Which of 10 crystals that contain indium has a band gap of 1.3 eV within 0.1 eV? To answer this, candidates were calculated one after another using SCAN as implemented in GPAW. The structures employed here were taken from earlier relaxations performed with PBEsol. The candidates and their known mean atomic mass are as follows.

```
candidate	structure	mean atomic mass (u)
InAlN2	P3m1	42.45
AlGa2InS6	R3	47.36
In2BiSb	P2_1/m	140.09
In3P2N	P3m1	70.07
Al3In3Co2Ag2	Pm	75.90
La2GaInO6	R3	55.84
YScIn2N4	Pmm2	52.44
GaIn2P3	P-3m1	65.38
Al2GaIn2As5	C2	72.79
InSb	wurtzite	118.29
```

Previous results for crystals that contain indium show a general tendency for the band gap to be smaller when the mean atomic mass is higher, and candidates were chosen with this in mind. Starting with Al2GaIn2As5, the calculated band gap is 1.1 eV. Since the result is too low, a candidate with a lower mean atomic mass was selected, namely GaIn2P3 (65.38 u), which gives 0.0 eV. The calculation for GaIn2P3 runs counter to the rule of thumb, indicating that factors other than the mean atomic mass also play a role. As the result falls short of the target, we turned to InAlN2, whose mean atomic mass is lower (42.45 u). The calculated value is 1.3 eV. The search thus ends with this crystal, whose value agrees with the target of 1.3 eV within the tolerance.